# Searching among crystals of space group Pm that contain boron for a chosen formation energy

The search here runs through 8 crystals of space group Pm that contain boron, looking for a formation energy of -0.4588 eV/atom within 0.0070 eV/atom. Each candidate is calculated in turn with LDA, using Quantum ESPRESSO 7.5. The table below lists the mean atomic mass of each candidate, known beforehand.

| candidate | mean atomic mass (u) |
|---|---|
| Mn2Fe5NiB4 | 41 |
| Mn2Fe5PtB4 | 52 |
| Fe2NiPdB4 | 40 |
| FeCo2NiB4 | 34 |
| MnFe2NiB4 | 34 |
| Mn2Fe5CoB4 | 41 |
| Fe2CoNiB4 | 34 |
| In7BAs2P6 | 72 |

Among crystals of space group Pm that contain boron, a higher mean atomic mass has mostly gone together with a higher formation energy in earlier results, and that pattern guides the search.

A calculation for Fe2NiPdB4 opens the search and yields -0.2996 eV/atom.

Too high, then. Next is MnFe2NiB4, whose mean atomic mass of 34 u is lower, and it yields -0.4568 eV/atom.

This is the crystal the search was looking for, found after two runs.